Y5Si3 (P6_3/mcm): finding the strain along [0001] under uniaxial stress for a given volume per atom

Search for the strain along [0001] under uniaxial stress that brings the volume per atom of Y5Si3 (P6_3/mcm) to 23.765 Å³, within 0.010 Å³. The values are calculated with PBEsol in VASP. The set of possible settings is fixed. It consists of -1.5, -1, -0.5 and 0 %.

The search begins at 0 %, with a result of 23.852 Å³. Because stretching a crystal usually gives it more volume and the current value is too high, the next setting to try is −1 %. This yields 23.689 Å³.

A straight line through the last two runs reaches the target at about −0.53 %. The nearest available setting is −0.5 %. It gives 23.771 Å³. The target was 23.765 Å³. This result is within the tolerance, so the search ends.

The table lists all runs described above, in the order they were made.

```
strain (%),volume per atom (Å³)
0,23.852
-1,23.689
-0.5,23.771
```